Tuning the maximum zone-centre phonon frequency without LO shift of MgZnO2 (Cm) by pressure

This search looks for the pressure that gives MgZnO2 (Cm) a maximum zone-centre phonon frequency without LO shift of 553.69 cm⁻¹, with a tolerance of 4.00 cm⁻¹. All runs use MACE-MPA-0 in MACE. Runs are available only at 0, 3, 6 and 12 GPa.

A first calculation at 0 GPa yields 513.46 cm⁻¹. With the extreme setting, the first result was too low. The search therefore continued on the one remaining side with 6 GPa, which gave 553.62 cm⁻¹. This meets the target of 553.69 cm⁻¹ within the tolerance, and the search stops after two runs.